For TiSi (Cmmm), the strain normal to the plane depends on the biaxial strain in the (100) plane. The search seeks a strain normal to the plane of -2.0 %, within 0.2 %. The calculations use CP2K with PBE. Runs can be made at -2.4, -1.2, +1.2 and +2.4 % only.

The search starts at -1.2 %. This gives 1.2 %. The last result was too high. In general, a crystal that is stretched in a plane usually gets thinner across it. This led to +1.2 % as the next setting, with a result of -1.1 %. By a linear estimate, the target lies at about +2.1 %. The run is made at +2.4 %, the nearest possible setting. It yields -2.1 %. The result lies within the tolerance. No further runs were needed.

Each run described above is listed below. The rows follow the order of the runs.

```
strain (%)  normal strain (%)
-1.2                      1.2
1.2                      -1.1
2.4                      -2.1
```